# Finding the pressure that gives MgBe2N2 (P-3m1) a desired lattice thermal conductivity at 300 K

Calculations with PET-MAD-S 1.6 in UPET are used to determine the pressure at which MgBe2N2 (P-3m1) reaches a lattice thermal conductivity at 300 K of 44.36 W/(m K), allowing a deviation of 0.40 W/(m K). Calculations are available only at 0, 1.5, 3 and 4.5 GPa, so the answer can be given only in terms of these settings.

The first run, at 0 GPa, gives 37.04 W/(m K). With the first run at one end of the range producing a value that was too low, only settings lying on one side were left to examine. Of these, 3 GPa came next, and the result was 41.94 W/(m K). Drawing a straight line through the two most recent runs places the target at roughly 4.5 GPa, so the next run is made at the nearest available setting, 4.5 GPa, and gives 44.48 W/(m K). With this value inside the tolerance, the search is complete, having taken three runs in total.